We want the pressure at which Si7Ge3Sn4 (R3m) has a mean nearest-neighbour distance of 2.4500 Å, to within 0.0020 Å. The runs use PBEsol in the unnamed plane-wave code. The available settings are 0, 1.5, 3 and 4.5 GPa. There are no runs at any other setting.

The first calculation, at 0 GPa, yields 2.4668 Å. The value so far is too high. Since pressure usually brings the atoms closer together, the next setting to try is 1.5 GPa, on the side that this points to. It gives 2.4512 Å. That meets the target of 2.4500 Å within the tolerance, which ends the search.